Target volume per atom in crystals that contain potassium

Among 14 crystals that contain potassium, the target is a volume per atom of 36.47 Å³ to within 0.80 Å³. Calculations use PBE+D3(BJ) in CP2K and treat one candidate at a time. Known values of mean atomic mass for all candidates:

```json
[
  {"candidate": "K2AlInTe4 (I-42m)", "mean atomic mass (u)": 91.3},
  {"candidate": "KIF2 (R-3m)", "mean atomic mass (u)": 51.0},
  {"candidate": "KBr (rock salt)", "mean atomic mass (u)": 59.5},
  {"candidate": "K3AuO (Pm-3m)", "mean atomic mass (u)": 66.1},
  {"candidate": "KBiO3 (cubic perovskite)", "mean atomic mass (u)": 59.2},
  {"candidate": "K2Te3 (Pnma)", "mean atomic mass (u)": 92.2},
  {"candidate": "KLuSn2O6 (P4/mmm)", "mean atomic mass (u)": 54.7},
  {"candidate": "K4AsF (R-3m)", "mean atomic mass (u)": 41.7},
  {"candidate": "KCl (CsCl type)", "mean atomic mass (u)": 37.3},
  {"candidate": "K4Zn3CdO6 (P1)", "mean atomic mass (u)": 40.1},
  {"candidate": "K2BaS2 (P-3m1)", "mean atomic mass (u)": 55.9},
  {"candidate": "CsKF2 (P4/mmm)", "mean atomic mass (u)": 52.5},
  {"candidate": "Cs2KTeH (P4/mmm)", "mean atomic mass (u)": 86.7},
  {"candidate": "K6IBrO2 (P4/mmm)", "mean atomic mass (u)": 47.3}
]
```

Earlier results show a trend for crystals that contain potassium. Those whose mean atomic mass is higher mostly have a larger volume per atom, and this guides the selection.

1. We start with KBiO3: 15.81 Å³.
2. Below target, so the search moves to K2Te3, with a higher mean atomic mass (92.2 u), and obtains 36.20 Å³.

With this result the crystal in question is found, after two runs.